I ask at which pressure the band gap of AlB3N4 (Imm2) reaches 2.234 eV, within 0.010 eV, and answer this with PBE+D3(BJ) calculations in GPAW. I could only run calculations at 0, 0.5, 1 and 2 GPa, so the answer is restricted to these settings.

At 0 GPa, the first calculation yields 2.268 eV.

I began at an extreme of the setting range and obtained a value above the target. That left settings on one side only, and I continued with 1 GPa, which yielded 2.126 eV.

I take 0.5 GPa next, between 0 GPa and 1 GPa, whose results lie on either side of the target. It gives 2.194 eV.

The search ended without a match. Between the adjacent settings 0 GPa and 0.5 GPa, the result passes through 2.234 eV, but neither run falls within the tolerance. Of the two, 0 GPa comes closest with 2.268 eV. Interpolating linearly, I estimate that the target corresponds to about 0.23 GPa.

The runs are summarized below in the order in which they were made.

```
pressure (GPa)  band gap (eV)
0                       2.268
1                       2.126
0.5                     2.194
```